## Setting the density of MoSe2 (R3m) by variation of biaxial strain in the (0001) plane

This entry records a search for the biaxial strain in the (0001) plane at which MoSe2 (R3m) has a density of 7.335 g/cm³, to within 0.020 g/cm³. All runs use PBE+D3(BJ) in VASP. Calculations could be carried out only at the following settings: -3, -2, -1 and 0 %.

The series began at 0 %, with a result of 7.135 g/cm³. Given that stretching a crystal usually lowers its density, a value that is too low indicates on which side the next setting should lie. Accordingly, -1 % was chosen and gave 7.235 g/cm³. The last two results, joined by a straight line, indicate roughly -2.0 %. At -2 %, the closest setting, the result was 7.338 g/cm³. This result falls within the accepted tolerance around the target of 7.335 g/cm³. No further setting was tested.